We search among 16 crystals that contain tantalum for one with a volume per atom of 15.89 Å³ within 0.07 Å³, computing one candidate after the other with EAM in LAMMPS. We start from the known mean atomic mass of all candidates:

```json
[
  {"candidate": "TiTaCu2Ag", "structure": "I4mm", "mean atomic mass (u)": 93},
  {"candidate": "TaW3Mo", "structure": "Fmm2", "mean atomic mass (u)": 166},
  {"candidate": "TaW3Mo2", "structure": "Cm", "mean atomic mass (u)": 154},
  {"candidate": "TaWMo4", "structure": "Cmmm", "mean atomic mass (u)": 125},
  {"candidate": "Ta3W2", "structure": "Fmmm", "mean atomic mass (u)": 182},
  {"candidate": "TaMo7", "structure": "C2/m", "mean atomic mass (u)": 107},
  {"candidate": "ZrTa2", "structure": "I4/mmm", "mean atomic mass (u)": 151},
  {"candidate": "Ta2WMo2", "structure": "Fmmm", "mean atomic mass (u)": 148},
  {"candidate": "TaW5", "structure": "Cmmm", "mean atomic mass (u)": 183},
  {"candidate": "TaW2", "structure": "I4/mmm", "mean atomic mass (u)": 183},
  {"candidate": "Ta3WMo2", "structure": "P4/mmm", "mean atomic mass (u)": 153},
  {"candidate": "TiTa2W2", "structure": "Cm", "mean atomic mass (u)": 155},
  {"candidate": "TiTaW2", "structure": "P4mm", "mean atomic mass (u)": 149},
  {"candidate": "TiTaMo4", "structure": "Cmmm", "mean atomic mass (u)": 102},
  {"candidate": "Ta2Co9Mo", "structure": "R3m", "mean atomic mass (u)": 82},
  {"candidate": "TaW", "structure": "Cmme", "mean atomic mass (u)": 182}
]
```

Earlier results on crystals that contain tantalum guide the search. In that group, crystals whose mean atomic mass is higher mostly have a larger volume per atom.

A first calculation for TiTaCu2Ag yields 15.31 Å³.

Since the value is too low, we choose TaMo7, with a higher mean atomic mass of 107 u, and obtain 15.85 Å³.

That matches the target 15.89 Å³ within the tolerance, and the search stops at this crystal after two runs.